Among 11 films that contain titanium, the search looks for one with a surface energy of 2.58 J/m² (within 0.06 J/m²). Each candidate is calculated separately with PBEsol in Quantum ESPRESSO 7.5. For each candidate, the mean nearest-neighbour distance is already known from previous calculations. These values are listed below.

```
candidate        crystal structure    film  mean nearest-neighbour distance (Å)
TiVSi2(100)                   Immm   6.8 Å                                 2.50
SrCaTi2O6(100)               I-42m  10.8 Å                                 1.97
MgTiO3(0001)                   R-3  13.9 Å                                 1.89
TiWSi2Ge2(110)                F222   4.1 Å                                 2.47
TiO(11-20)                 WC type   7.0 Å                                 2.06
Zr2Ti2NbN5(010)               Immm   4.4 Å                                 2.13
TiZnO3(0001)                   R-3   9.2 Å                                 1.89
TiNbN2(11-20)                P-6m2   7.3 Å                                 2.06
ZrTiPb2O6(010)                Amm2   4.0 Å                                 1.98
TiNbRu2(110)                P4/mmm   8.6 Å                                 2.60
TiSi(100)                     Pnma  12.9 Å                                 2.45
```

Earlier results for films that contain titanium show that those with a larger mean nearest-neighbour distance mostly have a higher surface energy. This guides the choice of candidates.

Zr2Ti2NbN5(010) is calculated first, with a result of 1.50 J/m². The last result is too low, so a crystal with a larger mean nearest-neighbour distance is next: TiWSi2Ge2(110), whose mean nearest-neighbour distance is 2.47 Å. It gives 1.97 J/m². Too low, so the next choice is TiNbRu2(110), whose mean nearest-neighbour distance is larger (2.60 Å). The result is 2.55 J/m². The search stops here, since this crystal is the one that was looked for.